Our aim was to tune the biaxial strain in the (10-10) plane until the band gap of ZnCdTeSe (P3m1) came within 0.01 eV of 0.48 eV. All runs were done in VASP with PBE. Only the settings -1.5, 0, +1.5 and +3 % were possible for the runs.

We started at 0 % and got 0.62 eV. Since this is too high and we do not yet know which way the value changes, we also ran −1.5 %, which gives 0.64 eV. This moved away from the target, so the next run is on the other side, at +1.5 %: 0.48 eV. That lies within the tolerance of the target, so no more runs are needed.